Among 10 crystals of space group R-3m, I search for a mean nearest-neighbour distance of 1.7549 Å within 0.0300 Å, using rVV10 in the unnamed code for one candidate after another. I already have the mean atomic mass for every candidate, as listed here.

| candidate | mean atomic mass (u) |
|---|---|
| Si2C3 | 18.44 |
| Ga2GeTe4 | 103.21 |
| MnS2 | 39.69 |
| GeSb2S4 | 63.48 |
| PbS2 | 90.44 |
| GeSnSb4Te8 | 121.37 |
| GeSnSb4Se8 | 93.58 |
| GeSnSb4S8 | 66.78 |
| PbSb2Te2S2 | 110.01 |
| Hf3TiTe8 | 133.68 |

My choice was guided by earlier results for crystals of space group R-3m. In these, a higher mean atomic mass mostly comes with a larger mean nearest-neighbour distance.

PbS2 comes first, and its mean nearest-neighbour distance is 2.7974 Å.

To bring the value down, I pick MnS2, with a lower mean atomic mass (39.69 u), and get 2.3535 Å.

Since the value is above the target, I choose Si2C3, whose mean atomic mass is lower at 18.44 u. Its result is 1.7515 Å.

This is the crystal I was looking for.